At which strain along [100] under uniaxial stress does the density of TaW3Se8 (Imm2) reach 8.991 g/cm³, within 0.004 g/cm³? Runs with r2SCAN+D3(BJ) in VASP 6.6.1 answer this. Runs are restricted to 0, +0.5, +1 and +1.5 %, and the search is confined to these settings.

The search begins at +0.5 %, with a result of 9.020 g/cm³.

It is known that stretching a crystal usually lowers its density. Because the current value is too high, the next run used +1 % and obtained 8.993 g/cm³.

That result is within the tolerance, and the search stops after two runs.